## Cu2HgSnSe4 (I-42m): the biaxial strain in the (001) plane required for a prescribed mean nearest-neighbour distance

For Cu2HgSnSe4 (I-42m), we searched for the biaxial strain in the (001) plane yielding a mean nearest-neighbour distance of 2.4646 Å within 0.0010 Å, with each run calculated at the PBEsol level in GPAW 26.7.0. Runs can be carried out only at -2, -1, 0, +1 and +2 %, with no intermediate settings.

The search starts at +1 % with a result of 2.4613 Å.

With the current value too low, the choice of the next setting follows from the fact that stretching a crystal usually moves its atoms apart. Accordingly, +2 % is calculated next and yields 2.4677 Å.

The search ends without a setting inside the tolerance. The neighbouring settings +1 % and +2 % give results on either side of 2.4646 Å, and of these, +2 % is the closer, with 2.4677 Å. Linear interpolation between the two gives about +1.5 % for the target.